Screening films that contain nickel for a chosen value of the work function

The question here is which of 11 films that contain nickel has a work function of 4.95 eV, within 0.02 eV. The work function is calculated for one candidate at a time with LDA in CP2K. Earlier calculations give the mean nearest-neighbour distance of each candidate, as listed below.

```
candidate	crystal structure	film	mean nearest-neighbour distance (Å)
InNi3CuSn(001)	–	13 Å, In at the surface	2.462
Ni3Sb2As4(111)	–	10 Å, Sb at the surface	2.477
TlNi2S2(101)	I4/mmm	7.1 Å	2.276
Ni3Ge(111)	Cu3Au type	6.1 Å	2.429
Ni2AsP(11-20)	P-6m2	7.0 Å	2.231
NiSi(001)	P2_13	4.5 Å	2.244
CoNiSi4(101)	P4/mmm	9.2 Å	2.271
NiS(11-20)	R3m	4.7 Å	2.168
Al5Ni2(110)	–	10 Å, Ni at the surface	2.374
CoNi3Si2(010)	P2_1/m	5.5 Å	2.256
NiCuSb2(10-10)	P-3m1	14.0 Å	2.510
```

As earlier results for films that contain nickel show, those with a larger mean nearest-neighbour distance tend to have a smaller work function, which serves as a guide in choosing candidates.

A first calculation for CoNi3Si2(010) yields 5.08 eV. To bring the value down, the next candidate is TlNi2S2(101), whose mean nearest-neighbour distance is larger at 2.276 Å. The result is 4.94 eV. This crystal is therefore the one that was sought.